**Locating a crystal with a set bulk modulus among crystals that contain zirconium**

Which of 9 crystals that contain zirconium has a bulk modulus of 259.38 GPa, within 6.00 GPa? The bulk modulus is calculated with PET-OMat-S in UPET, one candidate at a time.

Values of the formation energy, taken from earlier calculations, are listed for all candidates.

| candidate | formation energy (eV/atom) |
|---|---|
| ZrNb2Ga9 (C2/m) | -0.341 |
| ZrNb4AlN6 (P3m1) | -1.090 |
| ZrHfTi2N4 (P4/mmm) | -1.754 |
| ZrHf2C2N (C2/m) | -1.319 |
| ZrNb4VN6 (P3m1) | -1.074 |
| ZrWMo2Si4 (Pmm2) | -0.238 |
| Zr3CN2 (C2/m) | -1.558 |
| ZrSiGe2 (Amm2) | -0.094 |
| ZrWN2 (P-3m1) | -0.796 |

For crystals that contain zirconium, earlier results link a higher formation energy to a lower bulk modulus in most cases. The choice follows this rule.

ZrNb4VN6 is calculated first and gives 249.14 GPa.

The result lies below the target, so ZrNb4AlN6 is tried next, as its formation energy is lower (-1.090 eV/atom). It gives 263.38 GPa.

This is within the tolerance, and the search stops at this crystal after two runs.